This part of the data set records a search for the biaxial strain in the (001) plane that brings the volume per atom of Li4NbO4 (I4/m) to 10.64 Å³, to within 0.01 Å³, using calculations with PBEsol in Quantum ESPRESSO 7.5. The settings available for runs are 0, +0.5, +1 and +1.5 %, and each run uses exactly one of them.

The first run, at +1.5 %, gives 10.72 Å³. The result up to here was too high. Given that stretching a crystal usually gives it more volume, the appropriate next setting was +0.5 %, and it gave 10.60 Å³. From a straight line through the previous two points, the target should lie at about +0.83 %. The run at +1 %, the closest setting available, returns 10.66 Å³. Although the target of 10.64 Å³ lies between the results of +0.5 % and +1 %, which are neighbours among the available settings, neither result is within the tolerance, so no setting was found. Of the two, +1 % is closer, at 10.66 Å³, and a straight line through both results reaches the target near +0.83 %.